Search among crystals that contain carbon for a given volume per atom

We screen 14 crystals that contain carbon for a volume per atom of 10.391 Å³, within 0.300 Å³, calculating one candidate after another with PBEsol+D3(BJ) in SIESTA.

Each candidate's mean atomic mass is already available, as listed below.

| candidate | structure | mean atomic mass (u) |
|---|---|---|
| Mg3TeC | Pm-3m | 42.51 |
| GeC | wurtzite | 42.32 |
| H6CNF | R3m | 5.67 |
| CO2 | P4_12_12 | 14.67 |
| SnC | zinc blende | 65.36 |
| PH13C16O2 | P-1 | 8.38 |
| ZnCdC2O6 | R-3 | 29.78 |
| RbCdCO3F | P-6m2 | 39.55 |
| H4C5 | P2_1/c | 7.12 |
| KCdCO3F | P-6m2 | 32.93 |
| CsCdCO3F | P-6m2 | 46.33 |
| SiC | P6_3mc | 20.05 |
| GeSiC2 | P3m1 | 31.18 |
| LiC | Immm | 9.48 |

For crystals that contain carbon, earlier results show mean atomic masses and volumes per atom rising together in most cases, and the choice of candidates follows this.

CO2 comes first and gives 7.434 Å³. To raise the result, GeSiC2 is chosen for its higher mean atomic mass of 31.18 u. It gives 11.094 Å³. A straight line through the last two points meets the target at a mean atomic mass of about 28.01 u, so ZnCdC2O6 (29.78 u) is next. It gives 10.230 Å³. With the target of 10.391 Å³ met within tolerance, this crystal ends the search. In total, three runs were made.